### Search among crystals of space group P6_3mc for a target effective hole mass

We search 15 crystals of space group P6_3mc for an effective hole mass of 0.687 mₑ within 0.020 mₑ. The effective hole mass of each candidate is calculated separately with PBEsol in GPAW 26.7.0. For each candidate, the band gap has been calculated before. These values are summarised in the table that follows.

| candidate | band gap (eV) |
|---|---|
| Si2PbC3 | 0.430 |
| MgHgS2 | 0.765 |
| NaLi2Sb | 0.797 |
| KSnP | 0.890 |
| KZnSb | 0.318 |
| CdSe | 0.476 |
| Na6ZnS4 | 2.128 |
| Na2LiSb | 0.742 |
| Mg3TeSe2 | 1.676 |
| LiMgSb | 0.968 |
| Li6ZnS4 | 2.885 |
| Zn2GeO3 | 0.761 |
| RbSnAs | 0.330 |
| CaAlSbO | 1.325 |
| ZnS | 2.122 |

We rely on a trend found in earlier results for crystals of space group P6_3mc. A larger band gap there mostly comes with a larger effective hole mass. This trend informs which candidate to try.

For MgHgS2, the first candidate, the effective hole mass is 0.304 mₑ.

The value lies below the target. The next choice is CaAlSbO, with a larger band gap of 1.325 eV. It gives 0.290 mₑ.

CaAlSbO does not follow the rule of thumb, as its result moved away from the target. Other factors besides the band gap play a role. Since the value is too low, Mg3TeSe2 is taken next for its larger band gap of 1.676 eV. The result is 0.532 mₑ.

Drawing a straight line through the last two results gives a band gap near 1.901 eV. ZnS, with a band gap of 2.122 eV, is the nearest candidate left and yields 0.388 mₑ.

The rule of thumb fails for ZnS, whose result moved away from the target. The band gap does not account for everything. Since the value is too low, Na6ZnS4 is taken next for its larger band gap of 2.128 eV. The result is 0.707 mₑ.

This value is within the tolerance. The search ends with this crystal, after five runs.